The aim here is to find the biaxial strain in the (110) plane at which K2HF (P4/mmm) has a volume per atom of 20.85 Å³, to within 0.05 Å³. The runs were done with PBEsol in the unnamed code. Bear in mind that we can only look at 0, +1, +2 and +3 %, since those are the settings for which runs can be done here.

The search begins at 0 %, which gives 19.87 Å³. The value so far is too low. Since stretching a crystal usually gives it more volume, the next setting to try is +2 %, which gives 20.50 Å³. A straight line through the last two runs reaches the target at about +3.1 %. The nearest available setting is +3 %, which gives 20.83 Å³. That is close enough to the target of 20.85 Å³, and the search ends.